Which biaxial strain in the (001) plane gives Ge2Sb2Te5 (Cm) the volume per atom we want?

The task is to find the biaxial strain in the (001) plane at which Ge2Sb2Te5 (Cm) has a volume per atom of 30.9 Å³, within 0.1 Å³, using PBEsol calculations in VASP 6.6.1. Runs are possible at 0, +1, +2 and +3 %, and at no other settings.

To begin with, a calculation at 0 % yields 30.0 Å³.

The result so far is too low, and physics points the way: stretching a crystal usually gives it more volume. Moving accordingly to +2 % gives 30.9 Å³.

That meets the target within the tolerance, so no further runs are needed.